### Substitution energy across point defects in crystals that contain calcium and the search for a target value

Which of these 9 point defects in crystals that contain calcium has a substitution energy of 1.09 eV, within 0.20 eV? To find out, I calculate the substitution energy for one candidate at a time with r2SCAN in the unnamed plane-wave code.

Earlier calculations give the change in volume per atom for every candidate, as follows:

```
candidate  crystal structure                                                            defect  change in volume (%)
Ba2CaMoO6               I4/m                                        La-doped, cell of 30 atoms                -0.927
CaWO4                 I4_1/a                                        Sc-doped, cell of 48 atoms                -2.732
Ca2Nb2O7               Fd-3m                                        Mo-doped, cell of 44 atoms                -0.350
CsCaH3                  R-3m  Y-doped, −1% biaxial strain in the (111) plane, cell of 35 atoms                -0.253
CaGa2O4               spinel                                        Na-doped, cell of 28 atoms                -0.638
CaRu4Sn6               I-42m                                        Al-doped, cell of 33 atoms                -0.860
CaNi3O4                Pm-3n                                         S-doped, cell of 32 atoms                 3.834
CaO                rock salt                                        Ge-doped, cell of 54 atoms                 3.514
Ca2Ga2O5                Ima2                                         S-doped, cell of 36 atoms                 4.578
```

What helps here is that, for point defects in crystals that contain calcium, earlier results show a larger change in volume per atom mostly going with a higher substitution energy. I picked candidates on that basis.

The first candidate was Al-doped CaRu4Sn6, with a substitution energy of 0.32 eV.

Too low, so the search moved to a larger change in volume per atom. The next candidate, Y-doped CsCaH3 with -0.253 %, gave 0.99 eV.

That matches the target of 1.09 eV within the tolerance, so this is the crystal I was looking for. It took two runs to find it.